## Adjustment of biaxial strain in the (0001) plane to set the minimum direct gap of NaYAsBr (R3m)

The aim was to find the biaxial strain in the (0001) plane at which the minimum direct gap of NaYAsBr (R3m) reached 3.087 eV, within 0.010 eV. This was answered with G0W0@PBEsol calculations in VASP. The structures used here came from an earlier relaxation with LDA. No runs were possible between or beyond the listed settings, which were -2, -1, 0, +1 and +2 %.

A first run at 0 % gave 3.012 eV. Too low so far. One run alone could not show the direction, and a second was made at −1 %, with 2.954 eV. A linear estimate from the last two runs put the target at about +1.3 %. The run was made at +1 %, the nearest available, and gave 3.088 eV. This was within the tolerance, and the search ended after three runs.